We look for the biaxial strain in the (001) plane that brings the volume per atom of YSc2N3 (I4/mmm) to 12.464 Å³ (tolerance 0.020 Å³), calculating with PBEsol in VASP. Keep in mind that runs are restricted to -0.8, 0, +0.8 and +1.6 %.

We start at 0 % and get 12.319 Å³. We are too low at the moment. Since stretching a crystal usually gives it more volume, +1.6 % is the sensible next step. It comes out at 12.621 Å³. A linear estimate from the last two points puts the target near +0.77 %. We run the closest available setting, +0.8 %, and get 12.469 Å³. This meets the target, and we stop.